# Search among crystals that contain cadmium for a target shear modulus

The aim is to identify which of 9 crystals that contain cadmium has a shear modulus of 31 GPa within 1 GPa. Candidates are calculated one after another with PET-OMat-S in UPET. For each candidate, the mean nearest-neighbour distance obtained in earlier calculations is shown below.

<table>
<tr><th>candidate</th><th>structure</th><th>mean nearest-neighbour distance (Å)</th></tr>
<tr><td>Cr2CdS4</td><td>spinel</td><td>2.438</td></tr>
<tr><td>MgZnCd2O4</td><td>Amm2</td><td>2.063</td></tr>
<tr><td>CdSnSb2</td><td>I-42d</td><td>2.864</td></tr>
<tr><td>Zn2Cd2Hg2Se3S3</td><td>Pm</td><td>2.516</td></tr>
<tr><td>CdTe</td><td>zinc blende</td><td>2.870</td></tr>
<tr><td>CaCdSeS</td><td>Pmm2</td><td>2.660</td></tr>
<tr><td>CdAg2SiTe4</td><td>Ama2</td><td>2.671</td></tr>
<tr><td>MgZn4CdSe2S4</td><td>C222</td><td>2.421</td></tr>
<tr><td>Cd12TeSe2S9</td><td>P31m</td><td>2.590</td></tr>
</table>

In earlier results for crystals that contain cadmium, the shear modulus is mostly lower when the mean nearest-neighbour distance is larger. The selection of candidates is based on this.

The first candidate is CdSnSb2, for which a shear modulus of 12 GPa is obtained.

A smaller mean nearest-neighbour distance is sought in the next candidate because the last result lies below the target. This leads to MgZn4CdSe2S4, with 2.421 Å, which gives 26 GPa.

The last result falls short of the target. A candidate with a smaller mean nearest-neighbour distance is therefore calculated: MgZnCd2O4 (2.063 Å), which yields 31 GPa.

With this result inside the tolerance, the crystal is identified as the one sought, after three runs.